## The density of ScN (rock salt) as a function of share of Sc replaced by Al

At which share of Sc replaced by Al does the density of ScN (rock salt) come to 4.058 g/cm³, within 0.010 g/cm³? I answered this with PBE calculations in SIESTA. The available settings are 0, 25, 50, 75 and 100 %. No runs are possible between or beyond these values.

At 0 %, the first run gave 4.247 g/cm³.

Starting from the extreme setting gave a result above the target, so there was only one direction left to go. I moved to 50 %, and the result was 4.059 g/cm³.

The value of 4.059 g/cm³ at 50 % is close enough to 4.058 g/cm³. In total I needed two runs.